Among 9 crystals that contain calcium, the one with a formation energy of -3.6150 eV/atom, within 0.1000 eV/atom, is sought. The formation energy is calculated for one candidate at a time with LDA in SIESTA. Values of mean nearest-neighbour distance from earlier calculations are given below for all candidates.

| candidate | mean nearest-neighbour distance (Å) |
|---|---|
| Ca3SeC (Pm-3m) | 2.611 |
| Ca3PbO (Pm-3m) | 2.563 |
| CaLi2SiO4 (P-3m1) | 1.917 |
| CaSi2 (I4_1/amd) | 2.530 |
| CaCu5 (P6/mmm) | 2.497 |
| SrCaZr2O6 (P4/mmm) | 2.206 |
| CaZnCu4 (P-6m2) | 2.514 |
| CaPtO3 (Cmcm) | 2.058 |
| Ba3CaRu2O9 (P-3m1) | 2.123 |

The choice of the next candidate was guided by earlier results for crystals that contain calcium, according to which the formation energy mostly rises with the mean nearest-neighbour distance.

For Ca3PbO, the first candidate, the formation energy is calculated to be -1.8943 eV/atom. Since the value is too high, the search moves to a smaller mean nearest-neighbour distance. For SrCaZr2O6, with 2.206 Å, -3.6803 eV/atom is obtained. As this value lies within the tolerance of the target, the search among the crystals was concluded with this candidate.